This entry seeks the biaxial strain in the (001) plane at which Fe3Co2Ni7 (Pmmm) has a volume per atom of 10.886 Å³. A deviation of 0.020 Å³ is accepted. The runs use MACE-MPA-0 in MACE. The permitted settings are -3, -2, -1 and 0 %. Runs at other settings are not possible.

The first run, at 0 %, gives 11.203 Å³. The result up to now is too high. The relevant fact is that stretching a crystal usually gives it more volume. This points toward -1 %. At -1 % the value is 11.100 Å³. A linear estimate from the last two runs puts the target near -3.1 %. The run is made at -3 %, the closest setting. The result is 10.884 Å³. This lies within the tolerance, and the search ends.